**Tuning the electron affinity of NaLaO2 (I4_1/amd) by thickness of a film with (110) faces**

We want the thickness of a film with (110) faces that brings the electron affinity of NaLaO2 (I4_1/amd) to 1.735 eV, give or take 0.010 eV. Calculations with PBE, run in VASP, are used to find it. For reference, the available settings are 5.1, 6.8, 8.5 and 10.2 Å, and no others.

At 10.2 Å the calculation returns 1.655 eV. As the opening run used the end-most setting and the result was too low, the search can only go one way from here. 8.5 Å gave 1.685 eV.

The last step went the right way but not far enough, so the next run is at 6.8 Å, further on. It gives 1.730 eV. Inside the tolerance, so no further runs are needed. Three runs in all.